Screening of crystals that contain lithium for a given band gap

Calculations with PBEsol+D3 in GPAW are made for one candidate at a time to find which of 9 crystals that contain lithium has a band gap of 2.84 eV to within 0.20 eV. The geometries were taken from a previous relaxation with r2SCAN.

The mean atomic mass is already known for all candidates and is listed as follows.

```json
[
  {"candidate": "Ba2SrCaLi4Bi4", "structure": "C2/m", "mean atomic mass (u)": 105.5},
  {"candidate": "CaLiN", "structure": "Pnma", "mean atomic mass (u)": 20.3},
  {"candidate": "Li2BrCl", "structure": "P4/mmm", "mean atomic mass (u)": 32.3},
  {"candidate": "Li2BrCl", "structure": "Imma", "mean atomic mass (u)": 32.3},
  {"candidate": "LiMgSb", "structure": "P6_3mc", "mean atomic mass (u)": 51.0},
  {"candidate": "Li2S", "structure": "Pn-3m", "mean atomic mass (u)": 15.3},
  {"candidate": "LiBeSb", "structure": "P6_3mc", "mean atomic mass (u)": 45.9},
  {"candidate": "LiZnSb", "structure": "P6_3mc", "mean atomic mass (u)": 64.7},
  {"candidate": "Li2BrCl", "structure": "R-3m", "mean atomic mass (u)": 32.3}
]
```

Guiding rule, from earlier results for crystals that contain lithium: the mean atomic mass and the band gap mostly move in opposite directions, so a higher mean atomic mass points to a smaller band gap.

1. CaLiN is calculated first and gives 1.38 eV.
2. Since the result is below target, Li2S is chosen for its lower mean atomic mass of 15.3 u. It gives 2.77 eV.

The value agrees with 2.84 eV within tolerance, which identifies this crystal as the one being searched for.